### The biaxial strain in the (001) plane at which CoNiPd2Ge4 (Pm) reaches a target volume per atom

To find the biaxial strain in the (001) plane giving CoNiPd2Ge4 (Pm) a volume per atom of 15.17 Å³ (tolerance 0.01 Å³), a series of PBE calculations was carried out in CP2K. Calculations are available only at -1.5, -1, -0.5 and 0 %.

The initial calculation, at -0.5 %, returns 15.10 Å³. At this stage the result is too low. It is known that stretching a crystal usually gives it more volume, so the search moved to 0 %, which gave 15.17 Å³. This lies within the tolerance, so the search ends here.